Mean nearest-neighbour distance of ZnO (zinc blende) as a function of thickness of a film with (110) faces

We search for the thickness of a film with (110) faces that brings the mean nearest-neighbour distance of ZnO (zinc blende) to 1.930 Å ± 0.002 Å, using PBE in VASP 6.6.1. Runs are restricted to 4.9, 6.5, 8.2 and 9.8 Å, with no intermediate settings possible.

The search begins at 9.8 Å, with a result of 1.952 Å. Since the first run, at the extreme setting, came out too high, the search can only move in one direction. 6.5 Å comes next and gives 1.929 Å. This is within the tolerance, so the search ends after two runs.